Which of these 12 crystals that contain zinc has a minimum direct gap of 1.16 eV, within 0.08 eV? Each candidate is calculated in turn, with BEEF-vdW in VASP 6.6.1.

For each candidate the mean atomic mass is available in advance:

```
candidate     structure  mean atomic mass (u)
ZnTe             P6_422                  96.5
ZnBeGe2N4           I-4                  34.5
TiZnCu2Se2S2       Fmm2                  57.8
MgZn3C4N8          R-3m                  23.8
ZnCd5S6            P3m1                  68.3
ZnCd5Se6           P3m1                  91.8
ZnCd5Te6           P3m1                 116.1
ZnS            P4_2/mnm                  48.7
ZnGa2O4          spinel                  38.4
ZnSnO3              R3c                  46.4
ZnTe           wurtzite                  96.5
Mg2ZnC3N6          C2/m                  19.5
```

In crystals that contain zinc, the minimum direct gap is mostly smaller where the mean atomic mass is higher. Earlier results show this, and we use it to choose.

ZnS is calculated first. It gives 2.22 eV. The result is above the target. So the next pick is ZnCd5Se6, with a higher mean atomic mass of 91.8 u. It gives 0.50 eV. The last two results define a straight line. It meets the target near a mean atomic mass of 75.3 u. Closest left: ZnCd5S6, at 68.3 u, giving 1.14 eV. That is close enough to 1.16 eV. This crystal is the answer.